Runs with PET-MAD-S 1.6 in UPET 0.3.1 are used to find the biaxial strain in its plane that brings the maximum zone-centre phonon frequency without LO shift of GeSe2 (single layer) to 299.3 cm⁻¹, within 0.8 cm⁻¹. The choice is limited to 0, +0.8, +1.6 and +3.2 %, since runs are possible only there.

Starting at 0 %, the value is 302.4 cm⁻¹. At the first setting, which lies at one end of those available, the value is too high. It follows that the next candidate is +1.6 %. This run gives 295.8 cm⁻¹. Through the last two results, a straight line meets the target at about +0.75 %, so the next run is at +0.8 %. It gives 299.4 cm⁻¹. This meets the target of 299.3 cm⁻¹ within the tolerance after three runs.